Effect of share of Sb replaced by As on the volume per atom of InSb (wurtzite)

At what share of Sb replaced by As does the volume per atom of InSb (wurtzite) come to 35.98 Å³, within 0.30 Å³? Calculations with MACE-MPA-0 in MACE answer this. Values exist only at 0, 33.3, 66.7, 83.3 and 100 %, with no intermediate settings.

Run one, at 100 %, gives 29.74 Å³. The next run uses 83.3 % and gives 30.69 Å³. It lies on the only remaining side, because the first run, at an extreme setting, was too low. The last step went the right way but not far enough, so 66.7 % is next, giving 31.67 Å³.

Continuing in the same direction to 0 % gives 36.09 Å³. The target of 35.98 Å³ is thus met within the tolerance. The exact target of 35.98 Å³ corresponds, by interpolation, to about 1.7 %.